Finding a crystal with a chosen transverse speed of sound among crystals of space group P4mm

The transverse speed of sound should be 2.58 km/s, within 0.03 km/s. Candidates: 9 crystals of space group P4mm, calculated in turn with PET-OMat-S in UPET.

Known mean atomic mass of each candidate:

| candidate | mean atomic mass (u) |
|---|---|
| TiNbMo2O10 | 35.19 |
| Co3Pd3Pt2 | 110.78 |
| FeCo3Ni3Pt | 75.48 |
| ScTaMnCo | 84.94 |
| CoNi4Pd2Pt | 87.70 |
| Ta3Cr3N4 | 75.49 |
| CrAlInCu | 64.34 |
| TiAlCoRh | 59.17 |
| ReMoO6 | 47.27 |

In earlier results for crystals of space group P4mm, mean atomic mass and transverse speed of sound mostly move in opposite directions: a higher mean atomic mass goes with a lower transverse speed of sound. The next candidate is chosen on that basis.

The first candidate is Co3Pd3Pt2. Its transverse speed of sound comes out as 2.39 km/s.

To bring the value up, CoNi4Pd2Pt is chosen for its lower mean atomic mass (87.70 u). Result: 2.59 km/s.

This crystal is the one that was looked for, and the search ends.